Out of 15 crystals that contain indium, one with an elastic constant C13 of 80.21 GPa is sought, within 3.00 GPa. Each candidate is calculated in turn with PBE in the unnamed code.

Previous calculations provide the formation energy for all candidates:

| candidate | formation energy (eV/atom) |
|---|---|
| Al3In2N5 (R-3m) | -0.4366 |
| Y2Al5In (I4/mmm) | -0.3961 |
| ScInN2 (P4/nmm) | -0.7479 |
| GaIn4Bi5 (I-4m2) | 0.0163 |
| AlIn2AsP2 (P3m1) | -0.3253 |
| Al3InO6 (R3) | -2.5631 |
| ScIn3C3 (P6_3/mmc) | 0.5328 |
| ScAl2InN4 (P3m1) | -0.9505 |
| ScAl2In3N6 (P31m) | -0.5954 |
| InAuSb2 (P-4m2) | 0.0356 |
| Sc2AlInO6 (R3) | -2.8299 |
| Ga3In2N5 (R-3m) | 0.2115 |
| In2AsP (R3m) | -0.2348 |
| InBAsP (P-4m2) | 0.1168 |
| InBP2 (P3m1) | 0.1582 |

Previous results for crystals that contain indium suggest a link: a higher formation energy mostly comes with a lower elastic constant C13. The choice of candidates follows this.

The first calculation, for ScInN2, gives 122.57 GPa.

That is too high, so the next candidate has a higher formation energy: ScIn3C3, with 0.5328 eV/atom. It gives 51.53 GPa.

By a linear estimate from the last two results, the target lies near a formation energy of 0.0158 eV/atom. The closest candidate left is GaIn4Bi5 (0.0163 eV/atom). It gives 25.21 GPa.

Contrary to the rule of thumb, GaIn4Bi5 takes the value away from the target. So the formation energy does not settle everything. The search proceeds. Since the value is too low, ScAl2In3N6 is chosen next for its lower formation energy, -0.5954 eV/atom. It gives 90.12 GPa.

Joining the last two results by a straight line suggests a formation energy of about -0.5020 eV/atom. Al3In2N5, at -0.4366 eV/atom, is the nearest remaining candidate and gives 78.15 GPa.

That matches the target of 80.21 GPa, so this is the crystal sought. The search stops here.